# Biaxial strain in the (100) plane required for a target in-plane stress in BaSrHfTiO6 (Pmmm)

The target is an in-plane stress of −8.52 GPa for BaSrHfTiO6 (Pmmm), within 0.80 GPa, and the setting to be found is the biaxial strain in the (100) plane. All runs use PBEsol in the unnamed code. Runs are possible at -2, -1, +1 and +2 % and at no other setting.

A first run at +2 % gives 6.97 GPa. The value so far is too high. Since more stretching needs more tensile stress, the next run moves to −1 %, which gives −4.12 GPa. From the last two runs, a linear estimate places the target near −2.2 %. The run at −2 %, the nearest available setting, gives −8.70 GPa. This meets the tolerance, and no further runs are needed.

For reference, all runs are collected in the following table in the order they were made.

<table>
<tr><th>strain (%)</th><th>in-plane stress (GPa)</th></tr>
<tr><td>2</td><td>6.97</td></tr>
<tr><td>−1</td><td>−4.12</td></tr>
<tr><td>−2</td><td>−8.70</td></tr>
</table>